At which biaxial strain in the (001) plane does the in-plane stress of GaIn3As2P2 (Cm) reach 0.931 GPa, within 0.200 GPa? Calculations with PBE in VASP 6.6.1 answer this. Calculations can be run at -2, -1, +1 and +2 % and at no other settings.

Starting at +2 %, the result is 1.840 GPa.

So far the value is too high. Given that more stretching needs more tensile stress, +1 % is run next and produces 0.929 GPa.

The tolerance is met, which completes the search after two runs.